Here the task is to find, among 9 crystals that contain lead, a crystal whose effective hole mass is 0.84 mₑ, with a tolerance of 0.05 mₑ. Each candidate is calculated separately with PBE, running CP2K. From earlier calculations I already know the minimum direct gap of each candidate:

```
candidate    structure  minimum direct gap (eV)
Zr2SnPbO6         Pmm2                    1.932
CdPb4Te2Se3         Cm                    0.594
WPbO4         I4_1/amd                    3.806
TaPb2BiO6         Pmm2                    1.852
Pb3SeS2           P3m1                    1.268
Si6PbC7          I-4m2                    1.042
CdPb3Se4          C2/m                    0.787
K2SnPbBr6       P4/mmm                    1.014
CaPbF4          P4/mmm                    4.732
```

For crystals that contain lead, I know from earlier results that the effective hole mass mostly rises with the minimum direct gap. Where I need a larger effective hole mass, I pick a candidate whose minimum direct gap is larger. For Zr2SnPbO6, the first candidate, I find 0.58 mₑ. The value falls short, so I look for a larger minimum direct gap and pick WPbO4, at 3.806 eV. Its result is 0.81 mₑ. That meets the target 0.84 mₑ within the tolerance, so the search ends with this crystal.